To identify a crystal with a lattice parameter a of 3.177 Å (tolerance 0.020 Å) among 9 crystals of space group Pmmn, rev-vdW-DF2 calculations were run in VASP for one candidate at a time.

The mean atomic mass was already known for every candidate and is listed below.

```
candidate	mean atomic mass (u)
GaSBr	61
CrBrO	49
RhSBr	72
FeClO	36
BSbN2	40
Sb2O3	58
CrSBr	55
Sn2PbO3	82
WMoSe4	99
```

Earlier results for crystals of space group Pmmn showed that those with a higher mean atomic mass mostly had a larger lattice parameter a. This guided the choice of candidates.

The search began with Sb2O3, which gave 3.382 Å. As the last result was too high, the search moved to a lower mean atomic mass and took CrBrO (49 u), giving 3.286 Å. A straight line through the last two results placed the target at a mean atomic mass of about 39 u. Of the remaining candidates, BSbN2 came closest (40 u) and gave 2.712 Å. The search ended without a match. From the results obtained and the rule that guided the search, the mean atomic mass of the wanted crystal was expected to lie between 40 u and 49 u, but none of the untried candidates fell in that range. The closest result was that of CrBrO, at 3.286 Å.